Which of these 14 crystals that contain aluminium comes to a minimum direct gap of 9.414 eV, within 0.200 eV? Each is calculated in turn with r2SCAN using GPAW 26.7.0.

Previous calculations supply the following values of mean nearest-neighbour distance:

```
candidate           structure  mean nearest-neighbour distance (Å)
Al4In2P5N                  Cm                                 2.26
Al2GaP3                  P3m1                                 2.37
AlIn2N3                  Imm2                                 1.98
AlF3                ReO3 type                                 1.81
Al3CuAs2S2              P-4m2                                 2.36
YAl3N4                   P3m1                                 1.93
SrTiAl2O6               I-42m                                 1.96
LiAlO2                    R3m                                 1.89
CaAlInTe2S2                C2                                 2.46
AlB2AsP2                 P3m1                                 2.07
ScAlO3       cubic perovskite                                 1.96
Al2InSbP2               I-4m2                                 2.48
Al2InAsP2                  Cm                                 2.41
GaAlN2                  P-4m2                                 1.91
```

The choice of candidate follows a pattern seen earlier for crystals that contain aluminium. Where the mean nearest-neighbour distance is larger, the minimum direct gap is mostly smaller.

The calculation for Al3CuAs2S2, the first candidate, gives 1.613 eV.

This is too low, so a crystal with a smaller mean nearest-neighbour distance is next: AlF3, with 1.81 Å. It gives 9.375 eV.

With a value this close to the target of 9.414 eV, this crystal is the answer, found after two runs.